Our aim was to find a candidate among 14 crystals that contain gallium with a band gap within 0.200 eV of 1.892 eV. The calculations were done one crystal at a time in CP2K with revPBE+D3(BJ).

To guide the search, the table shows the known mean atomic mass of each candidate.

\begin{tabular}{lr}
\hline
candidate & mean atomic mass (u) \\
\hline
Li2AlGaO4 (C2/m) & 22 \\
Ga4InSb5 (I-4m2) & 100 \\
GaAlN2 (P4/mmm) & 31 \\
GaN (wurtzite) & 42 \\
GaIn2BiSb2 (Cm) & 125 \\
GaSe (P6\_3/mmc) & 74 \\
GaAl3As4 (P-43m) & 56 \\
GaIn3P4 (Amm2) & 67 \\
AlGaIn4As2P4 (Cm) & 69 \\
LiGaSe2 (P-4m2) & 59 \\
Al6GaSb2As5 (R3m) & 61 \\
AlGaO3 (R3c) & 29 \\
GaInN2 (R3m) & 53 \\
GaCuTe2 (I-42d) & 97 \\
\hline
\end{tabular}

Earlier results for crystals that contain gallium show that those with a higher mean atomic mass mostly have a smaller band gap. We used this to guide which candidate to try.

We started with Li2AlGaO4, which gives 4.843 eV.

The value is above the target, so we picked GaSe, which has a higher mean atomic mass (74 u). Its result is 0.883 eV.

A linear estimate based on the last two results gives a mean atomic mass of about 61 u. Of the remaining crystals, Al6GaSb2As5 is closest at 61 u, and its result is 0.453 eV.

The result for Al6GaSb2As5 is further from the target than before, which the rule of thumb did not predict. The mean atomic mass is only part of the story, and the search goes on. As the last result is too low, we pick AlGaO3, whose mean atomic mass of 29 u is lower, and find 3.832 eV.

Following a straight line through the last two points, the target should be at a mean atomic mass of roughly 47 u. GaN (42 u) is the closest remaining candidate, and it gives 1.873 eV.

This crystal fits the target of 1.892 eV, and the search ends after five runs.